Finding the biaxial strain in the (001) plane that gives InBN2 (P-4m2) a chosen strain normal to the plane

The task is to find the biaxial strain in the (001) plane at which InBN2 (P-4m2) has a strain normal to the plane of 0.334 %, within 0.070 %, using PET-OMAD-S in UPET. Calculations are available only at -1, -0.5, +0.5 and +1 %.

A first run at +1 % yields -0.712 %. So far the result is too low, and a crystal that is stretched in a plane usually gets thinner across it. The search therefore continues with +0.5 %, giving -0.354 %.

A straight line through the last two runs reaches the target at about -0.46 %. The nearest available setting, -0.5 %, gives 0.352 %. That lies close enough to the target of 0.334 %, and the search stops here.

All runs described above are collected here in order.

\begin{tabular}{lr}
\hline
strain (\%) & normal strain (\%) \\
\hline
1 & -0.712 \\
0.5 & -0.354 \\
-0.5 & 0.352 \\
\hline
\end{tabular}